The maximum zone-centre phonon frequency without LO shift of Ti (hcp) is to be brought to 296 cm⁻¹, within 3 cm⁻¹, by choosing the pressure. Each run is an MEAM calculation in LAMMPS. We may carry out runs at 0, 5, 10 and 15 GPa and at no intermediate or additional settings.

Starting at 0 GPa, the calculation gives 257 cm⁻¹. Since the first run was already at an end of the range and came out too low, all remaining settings lie on one side. 10 GPa is next and gives 295 cm⁻¹. This is within the tolerance of the target, so the search ends here.